This search covers 16 crystals of three elements and looks for an elastic constant C12 of 36.2 GPa within 5.0 GPa, using PET-OMAD-S as implemented in UPET for one candidate after another. The following table collects the volume per atom of the candidates from earlier calculations.

```
candidate         structure  volume per atom (Å³)
ScGaN2                 R-3m                 10.28
TaNbGe                 P3m1                 17.77
GeSn5N8               F-43m                 12.64
AlCuRu                 I4mm                 12.76
BeSnP2                I-42d                 19.52
NaSrSb         half-Heusler                 36.00
K2PtBr4              P4/mmm                 33.10
Ga7Sb3As4                R3                 25.03
Zn2HgS3                P3m1                 21.09
SnPbO3     cubic perovskite                 13.52
GaAuTe2                R-3m                 23.59
In6PN5                 P31m                 16.87
KPbCl3     cubic perovskite                 35.09
Li2CdAg               F-43m                 16.93
NbVSi                  P3m1                 15.57
Ca2PI                  R-3m                 28.53
```

Among crystals of three elements, a larger volume per atom mostly goes with a lower elastic constant C12, according to earlier results. This tells us where to look first.

First up is KPbCl3, with a result of 7.2 GPa.

To bring the value up we choose a smaller volume per atom: Ca2PI has 28.53 Å³ and gives 19.4 GPa.

A straight line through the last two results puts the target at a volume per atom of about 19.50 Å³. Of the candidates left, BeSnP2 comes nearest (19.52 Å³), and it gives 56.2 GPa.

From the two latest results, a straight line gives a volume per atom of roughly 24.42 Å³. Among those left, Ga7Sb3As4 is nearest with 25.03 Å³, and its result is 32.7 GPa.

This is close enough to the target of 36.2 GPa, and the search ends with this crystal after four runs.